The task is to determine the biaxial strain in the (111) plane at which the maximum atomic spin moment of MnCo (CsCl type) reaches 2.609 μB, within 0.007 μB. This is addressed by calculations with PBEsol in GPAW 26.7.0. Only the following settings can be evaluated: -3, -1.5, 0, +1.5 and +3 %.

At 0 %, the initial run gives 2.644 μB.

This is above the target. As a single run does not show in which direction to move, a second run is made at -1.5 %. It gives 2.612 μB.

This meets the tolerance, and the search is complete after two runs.